This search runs through 17 crystals of three elements one at a time, calculating the longitudinal speed of sound with GFN1-xTB in tblite 0.8.0, until one gives 5.0 km/s within 0.2 km/s. From earlier calculations, the mean nearest-neighbour distance is known for each candidate. The values are:

\begin{tabular}{lrr}
\hline
candidate & structure & mean nearest-neighbour distance (Å) \\
\hline
Al5AsP4 & I-4m2 & 2.40 \\
Al2In3P5 & I-4m2 & 2.49 \\
MgGa2O4 & Imma & 1.92 \\
AlGa4As5 & R3m & 2.47 \\
Ga2AsP & P3m1 & 2.46 \\
Si5Ge3Sn2 & Cm & 2.45 \\
Al4GaAs5 & Imm2 & 2.42 \\
HfSi4C5 & Cm & 1.94 \\
SiGeC6 & P-4m2 & 1.70 \\
Al6As5P & Cm & 2.39 \\
Si4SnC5 & R3m & 1.93 \\
Al7AsP6 & R3m & 2.40 \\
GaAlAs2 & R3m & 2.44 \\
Ag3BrCl2 & Immm & 2.78 \\
Ag3AuCl4 & P-43m & 2.62 \\
In3As2P & Imm2 & 2.60 \\
Ga5SbAs4 & Cm & 2.51 \\
\hline
\end{tabular}

Previous results on crystals of three elements indicate that the longitudinal speed of sound is mostly lower when the mean nearest-neighbour distance is larger. This trend directs the search.

The first candidate is In3As2P. Its longitudinal speed of sound comes out as 3.9 km/s. Since the value is below the target, the search moves to a smaller mean nearest-neighbour distance. Si5Ge3Sn2, at 2.45 Å, yields 5.5 km/s. The result exceeds the target. Next comes Ga5SbAs4, whose mean nearest-neighbour distance is larger at 2.51 Å. Result: 4.3 km/s. The value is too low. The candidate Ga2AsP has a smaller mean nearest-neighbour distance, 2.46 Å, and its result is 5.0 km/s. The search ends with this crystal.